Share of Li replaced by Na as a handle on the lattice parameter a of Li (bcc)

The goal is a lattice parameter a of 5.76 Å, within 0.05 Å, for Li (bcc). The setting to adjust is the share of Li replaced by Na, and each run uses PBEsol in VASP 6.6.1. For this exercise, the available settings are limited to 0, 16.7, 66.7, 83.3 and 100 %.

The search begins at 0 %, which gives 4.83 Å.
Since the starting setting was an extreme one and its result came out too low, the search can only move in one direction. Trying 66.7 % gives 5.58 Å.
Next, a linear estimate from the last two runs gives about 83 %, so the run is made at 83.3 %. It gives 5.74 Å.
The target of 5.76 Å is now met within the tolerance, and the search is complete.

For reference, here are the runs just described, listed in the order in which they were done.

| share replaced (%) | a (Å) |
|---|---|
| 0 | 4.83 |
| 66.7 | 5.58 |
| 83.3 | 5.74 |